The question is at which pressure the density of SiO2 (I4/mmm) reaches 1.994 g/cm³, within 0.008 g/cm³. I answered it with calculations using SevenNet-0 in SevenNet. Keep in mind that calculations could only be done for 0, 3, 6, 9 and 12 GPa.

Starting at 3 GPa, the result is 1.909 g/cm³.

The value so far is too low. Since pressure raises the density, the next setting to try is 9 GPa, which gave 1.991 g/cm³.

That is within tolerance of the target, so the search stops here.